### AlBN2 (P3m1): finding the right thickness of a film with (11-20) faces for a target band gap

Task: tune the thickness of a film with (11-20) faces until AlBN2 (P3m1) has a band gap of 1.854 eV, within 0.050 eV. All runs are PW91 in SIESTA 5.4.2. The crystal structures were relaxed beforehand with PBE. The available settings are limited to 4.3, 5.7, 7.2 and 8.6 Å, and the answer must be sought among these.

The first run, at 7.2 Å, gives 2.472 eV. Above target. A second run at 4.3 Å should show the direction. It gives 1.822 eV. That is within the tolerance, so the search stops here after two runs.